Among 13 crystals that contain oxygen, we search for one with a Young's modulus of 107 GPa within 9 GPa, calculating each candidate separately with SevenNet-l3i5+D3(BJ) in SevenNet 0.13.0. Earlier calculations give the following values of volume per atom for the candidates.

```
candidate	structure	volume per atom (Å³)
ScAl2InO6	P-3m1	10.718
LaLuAl2O6	P4/mmm	10.305
ZrHf3O8	P1	11.605
LaScTa2O8	P2	12.868
Si2GeSnO8	Cmm2	9.318
Mg4Al6SO12	I-43m	13.745
Al3InO6	Cm	10.665
Y2ScInO6	R3	13.373
Mg4Ti2SiGeO12	R3	9.836
SiCO4	C222_1	10.374
Ca2TiSiO6	P4/mmm	10.416
Si2GeSnO8	P2/m	9.283
ZrGeO4	I4_1/amd	12.010
```

Among crystals that contain oxygen, a larger volume per atom has mostly come with a lower Young's modulus in earlier results. The search used this to decide which candidate to try.

1. The first candidate is ScAl2InO6, and its Young's modulus comes out as 240 GPa.
2. Since the value is too high, the next candidate is Y2ScInO6, with a larger volume per atom of 13.373 Å³. Its result is 161 GPa.
3. Too high, so a crystal with a larger volume per atom is tried: Mg4Al6SO12, at 13.745 Å³, which gives 105 GPa.

The result matches the target of 107 GPa within the tolerance, so this crystal is the one sought.